For 12 crystals that contain arsenic, the question is which one has a transverse speed of sound of 2.92 km/s, give or take 0.05 km/s. The transverse speed of sound of each candidate is calculated in turn with PET-MAD-S 1.6 in UPET. Each candidate's volume per atom comes from earlier calculations and is shown in the following table.

| candidate | volume per atom (Å³) |
|---|---|
| Al3AsPN (P3m1) | 17.615 |
| Al2GaIn4As7 (C2) | 25.877 |
| In8AsP7 (Cm) | 26.047 |
| Ga4As3P (P-43m) | 22.161 |
| Al2GaBiAs2 (I-4m2) | 25.753 |
| Al2InBAs4 (P3m1) | 21.938 |
| Al4In2SbAs3P2 (Cm) | 24.801 |
| Al4AsP3 (P-4m2) | 21.102 |
| Na6BiAs (P-6m2) | 27.746 |
| RuOsAs4 (P2/m) | 17.109 |
| AlGa4As5 (R3m) | 22.837 |
| LaAs (rock salt) | 29.121 |

The choice of candidates follows a pattern seen in earlier results for crystals that contain arsenic: a larger volume per atom mostly comes with a lower transverse speed of sound.

The first candidate is Al4AsP3, and its transverse speed of sound comes out as 4.11 km/s. Too high. The search turns to Na6BiAs, whose volume per atom of 27.746 Å³ is larger, and finds 1.78 km/s. Drawing a straight line through the last two points, the target lies near a volume per atom of 24.495 Å³. The closest candidate left is Al4In2SbAs3P2, at 24.801 Å³, with a result of 2.85 km/s. Too low. The search turns to AlGa4As5, whose volume per atom of 22.837 Å³ is smaller, and finds 2.86 km/s. The result falls short of the target. Moving to a smaller volume per atom, the next candidate is Ga4As3P (22.161 Å³), which gives 2.91 km/s. With this result, the search has found its crystal.